We look for the strain along [0001] under uniaxial stress that brings the minimum direct gap of Ga3AlN4 (P3m1) to 1.96 eV, with a tolerance of 0.01 eV. The calculations use PBE as implemented in VASP. Runs are only possible at the following settings: -1, 0, +1 and +2 %.

A first calculation at 0 % yields 2.14 eV.

The value is above the target. One run alone cannot tell us the direction, so we try −1 % next and obtain 2.23 eV.

A linear estimate from the last two results puts the target near +2.0 %. We therefore run at +2 %, the closest available setting, and obtain 1.96 eV.

The result falls within the tolerance, which completes the search in three runs.